There are 14 crystals of three elements to choose from. We look for one with an effective hole mass of 3.3 mₑ, within 0.1 mₑ. The effective hole mass is calculated with LDA in SIESTA, one candidate at a time. Structure relaxation was done separately, with r2SCAN. For each candidate, the band gap is already known from previous calculations. The table collects them.

| candidate | structure | band gap (eV) |
|---|---|---|
| Al5SbAs4 | Imm2 | 0.9 |
| Mg2TaN3 | C2/m | 1.1 |
| Ga6As5P | P3m1 | 0.5 |
| MgPb3S4 | R-3m | 0.3 |
| KBiO2 | R-3m | 0.8 |
| Ge8Te5Se3 | Cm | 0.3 |
| SnSiO4 | C222_1 | 2.9 |
| TaCu3Se4 | I-42m | 0.4 |
| Zr3TiO8 | Pmm2 | 2.6 |
| K3LiO2 | Pn-3m | 1.6 |
| ScInO3 | P6_3/mmc | 2.1 |
| Ga3InN4 | Cm | 1.1 |
| ZrSnO3 | P4mm | 1.3 |
| Ga3InP4 | P-4m2 | 1.3 |

Earlier results for crystals of three elements show a trend. Those with a larger band gap mostly have a larger effective hole mass. We use this to choose the next candidate. The first calculation is for ZrSnO3. It gives 0.5 mₑ. The last result is too low. We therefore try SnSiO4, whose band gap of 2.9 eV is larger. This gives 3.3 mₑ. The tolerance is met. We have found the crystal we were looking for.